Among 10 crystals of two elements, a mean nearest-neighbour distance of 2.436 Å, within 0.020 Å, is sought. Each candidate is calculated in turn with PBE in VASP. Known mean atomic mass of the candidates:

```
candidate  structure  mean atomic mass (u)
Si11Pb          P3m1                    43
ZrTi3           Imm2                    59
Ni3Cu           Cmmm                    60
PdTe       NiAs type                   117
InHg            R-3m                   158
TiIn            R-3m                    81
Si2Sn3           R3m                    82
V2H             C222                    34
CoPd       CsCl type                    83
TaSi2           Cmcm                    79
```

Earlier results for crystals of two elements show that a higher mean atomic mass mostly goes with a larger mean nearest-neighbour distance. This guides the choice of candidates.

The search starts with CoPd, which gives 2.598 Å. Too high. Next is a crystal with a lower mean atomic mass: Ni3Cu, at 60 u. It gives 2.433 Å. That is close enough to the target, and this crystal is the one looked for.